## Dependence of the electron affinity of GaAlN2 (P3m1) on thickness of a film with (11-20) faces

For GaAlN2 (P3m1), the thickness of a film with (11-20) faces is varied until the electron affinity is within 0.020 eV of 3.565 eV. All runs use PBE in CP2K. The calculations use structures previously relaxed with PBEsol. Runs exist for 4.7, 6.3, 7.9 and 9.4 Å only. Other settings are not covered.

A first calculation at 7.9 Å gives 3.520 eV. This is too low. A single run does not show which direction raises the value, so a second run is made at 6.3 Å. It gives 3.563 eV. That lies within the tolerance, so no further runs are made.